Selection from crystals that contain gallium by volume per atom

The search covers 11 crystals that contain gallium, with the aim of finding a volume per atom of 9.3 Å³ (tolerance 0.6 Å³). Candidates were calculated one after another with SCAN in VASP 6.6.1. Known values of the mean atomic mass for the candidates are as follows.

\begin{tabular}{lr}
\hline
candidate & mean atomic mass (u) \\
\hline
Al6GaInN8 (C2/m) & 28.66 \\
Al2GaAsP2 (I-4m2) & 43.43 \\
AlGa3In2As6 (P31m) & 76.28 \\
GaPb (I-4m2) & 138.46 \\
GaF3 (R-3c) & 31.68 \\
AlGaCo2 (Heusler) & 53.64 \\
AlGaInP3 (P3m1) & 50.74 \\
Ga3AlAs4 (Pm-3m) & 66.98 \\
Ga2SbP (P-4m2) & 73.05 \\
Ga2SbAs (R3m) & 84.03 \\
Ga6CoIr (Pmn2\_1) & 83.69 \\
\hline
\end{tabular}

Within crystals that contain gallium, earlier results link a higher mean atomic mass to a larger volume per atom in most cases. The candidates were chosen on this basis.

1. The first candidate is AlGa3In2As6, with a volume per atom of 24.5 Å³.
2. To lower the result, a candidate with a lower mean atomic mass was selected: GaF3, with 31.68 u. It gives 11.4 Å³.
3. The value lies above the target. Al6GaInN8, whose mean atomic mass is lower at 28.66 u, was calculated next and gives 9.0 Å³.

Al6GaInN8 meets the target with 9.0 Å³, after three runs.